## Crystals that contain chromium with a given maximum zone-centre phonon frequency without LO shift

Which of 12 crystals that contain chromium has a maximum zone-centre phonon frequency without LO shift of 153 cm⁻¹, within 30 cm⁻¹? The maximum zone-centre phonon frequency without LO shift is calculated for one candidate at a time with PBE in GPAW.

For each candidate, the volume per atom from earlier calculations is as follows.

\begin{tabular}{lr}
\hline
candidate & volume per atom (Å³) \\
\hline
NbCrCN (P3m1) & 9.7 \\
CrAl3 (Cu3Au type) & 14.8 \\
CrSi2 (P6\_222) & 11.9 \\
LiCrAsBr (P3m1) & 19.5 \\
TaCrO4 (Cmmm) & 11.1 \\
CrH2 (fluorite) & 5.8 \\
LiCrAsI (P3m1) & 21.8 \\
MnCrTe2 (P4/mmm) & 23.4 \\
K3NaCr2O8 (P-3m1) & 16.7 \\
LiCrAsCl (P3m1) & 18.1 \\
CrCuAsBr (R3m) & 20.7 \\
CrRh3 (Cu3Au type) & 13.7 \\
\hline
\end{tabular}

For crystals that contain chromium, earlier results indicate that the maximum zone-centre phonon frequency without LO shift mostly falls as the volume per atom rises: a larger volume per atom usually means a lower maximum zone-centre phonon frequency without LO shift. This informs the selection.

For LiCrAsBr, the first candidate, the maximum zone-centre phonon frequency without LO shift comes out as 312 cm⁻¹.

To lower the result, LiCrAsI, with a larger volume per atom of 21.8 Å³, is calculated next: 313 cm⁻¹.

LiCrAsI moves the result away from the target, so more than volume per atom matters. To lower the result, MnCrTe2, with a larger volume per atom of 23.4 Å³, is calculated next: 167 cm⁻¹.

The search ends here, as this crystal fulfils the requirement.